Finding a target minimum direct gap among crystals that contain molybdenum

My aim was to find a crystal among 14 crystals that contain molybdenum with a minimum direct gap of 2.3 eV, allowing a deviation of 0.1 eV. Each candidate was calculated separately with PBE+D3(BJ) in VASP. The candidates and their known mean atomic mass are given in the following table.

<table>
<tr><th>candidate</th><th>structure</th><th>mean atomic mass (u)</th></tr>
<tr><td>W3MoSe4S4</td><td>Pmm2</td><td>91.0</td></tr>
<tr><td>CrMoO6</td><td>Pm</td><td>30.5</td></tr>
<tr><td>TiMoN2F4</td><td>Amm2</td><td>31.0</td></tr>
<tr><td>Mo4Se5S3</td><td>Cm</td><td>72.9</td></tr>
<tr><td>Mo2Se3S</td><td>P2_1/m</td><td>76.8</td></tr>
<tr><td>MoSeS</td><td>C2/m</td><td>69.0</td></tr>
<tr><td>WMoTe4</td><td>C2/m</td><td>131.7</td></tr>
<tr><td>Mo2TeSe3</td><td>Pmn2_1</td><td>92.7</td></tr>
<tr><td>W3MoSe2S6</td><td>Imm2</td><td>83.1</td></tr>
<tr><td>WMo3Se2S6</td><td>Cm</td><td>68.5</td></tr>
<tr><td>Mo2Se3S</td><td>P-6m2</td><td>76.8</td></tr>
<tr><td>WMoTe4</td><td>Cm</td><td>131.7</td></tr>
<tr><td>WMoS4</td><td>P-3m1</td><td>68.0</td></tr>
<tr><td>MoSeS</td><td>P6_3mc</td><td>69.0</td></tr>
</table>

Earlier results for crystals that contain molybdenum show that those with a higher mean atomic mass mostly have a smaller minimum direct gap. I used this to guide my choice.

1. I started with MoSeS (C2/m), which gave 1.3 eV.
2. Because the result was too low, I looked for a lower mean atomic mass and chose CrMoO6 at 30.5 u. I got 2.3 eV.

So this is the crystal I was searching for, and I stopped at this point.